The question is which share of Si replaced by B brings the lattice parameter b of Si9Ge (Cm) to 3.868 Å, within 0.008 Å. Calculations with r2SCAN in the unnamed plane-wave code answer it. The available settings are limited to 0, 3.7, 5.56 and 11.11 %.

Run 1 at 3.7 % yields 3.822 Å. Since the value is too low and a single run gives no direction, the next run is at 11.11 %. Result: 3.710 Å.

The last two runs, joined by a straight line, put the target near 0.7 %. The run at 0 %, the closest setting available, gives 3.865 Å. The target is 3.868 Å, and this result is within tolerance. The search ends after three runs.